**Screening crystals that contain nitrogen by transverse speed of sound**

The task is to find which of 12 crystals that contain nitrogen has a transverse speed of sound of 2.38 km/s, within 0.10 km/s. The transverse speed of sound is calculated for one candidate at a time, with MACE-MPA-0+D3(BJ) in MACE 0.3.16. For each candidate, the volume per atom is known from previous calculations. The table collects these values.

```
candidate	structure	volume per atom (Å³)
In4PN3	P-43m	17.6
Si3Pb3N8	P-6	13.8
AlIn5P2N4	Cm	17.2
InN	wurtzite	15.8
NaN3	R-3m	15.4
AlIn7N8	Cm	15.0
AlGaPN	P3m1	15.3
YAlGaN3	P2_1	12.7
HfSi5N8	R-3m	9.1
Y2Sc3AlN6	Cm	11.9
Ca2SiGeN4	I-4	12.5
AlGa3InN5	P2/m	9.9
```

Among crystals that contain nitrogen, a larger volume per atom mostly goes with a lower transverse speed of sound. Earlier results show this. The choice of candidate follows from it.

A first calculation for AlGaPN gives 3.26 km/s. The result is above the target. So a crystal with a larger volume per atom comes next: AlIn5P2N4, at 17.2 Å³. It yields 2.44 km/s. That is the crystal looked for. No further candidates are needed.